**Target transverse speed of sound: a search over crystals of space group P4/mmm that contain oxygen**

Which of 11 crystals of space group P4/mmm that contain oxygen has a transverse speed of sound of 4.06 km/s, within 0.04 km/s? The transverse speed of sound is calculated one candidate at a time with SevenNet-0 in SevenNet.

For each candidate, the mean atomic mass is known in advance. The values are:

| candidate | mean atomic mass (u) |
|---|---|
| LuScAl2O6 | 37 |
| Ba2Nb3PbO9 | 60 |
| Sr2TaFeO6 | 51 |
| NaAgO | 49 |
| NaLaTi2O6 | 35 |
| CaHf2PbO6 | 70 |
| Sr2ZrTaO6 | 54 |
| BaCaSn2O6 | 51 |
| SrCaTi2O6 | 32 |
| ZrAl2PbO6 | 45 |
| BaHfSnPbO6 | 74 |

Earlier data on crystals of space group P4/mmm that contain oxygen show a trend. A higher mean atomic mass mostly comes with a lower transverse speed of sound.

NaLaTi2O6 is calculated first. The transverse speed of sound is 4.13 km/s.

To bring the value down, a crystal with a higher mean atomic mass is chosen. This is LuScAl2O6 (37 u), which gives 4.09 km/s.

This is the crystal sought. The search ends after two runs.